My aim was to find the biaxial strain in the (010) plane for which the band gap of ZrS2 (P2_1/c) comes to 0.37 eV with an accuracy of 0.01 eV. I did this with PBEsol in GPAW 26.7.0. My calculations are limited to the settings -1.6, -0.8, 0, +0.8 and +1.6 %.

The first calculation was at +1.6 %, and the result was 0.65 eV. I began with the extreme setting, but the value it gave was too high. All remaining settings lay on one side of it. With +0.8 % I obtained 0.55 eV. The straight line through the two most recent points meets the target at about -0.64 %, so I chose -0.8 % as the nearest possible setting. This gave 0.41 eV. I drew a straight line through my last two results, which crosses the target near -1.26 %. The nearest setting available was -1.6 %, giving 0.37 eV. That is close enough to the target of 0.37 eV, and the search ended after four runs.

All of the runs from this section are summarised below in the order they were made.

| strain (%) | band gap (eV) |
|---|---|
| 1.6 | 0.65 |
| 0.8 | 0.55 |
| -0.8 | 0.41 |
| -1.6 | 0.37 |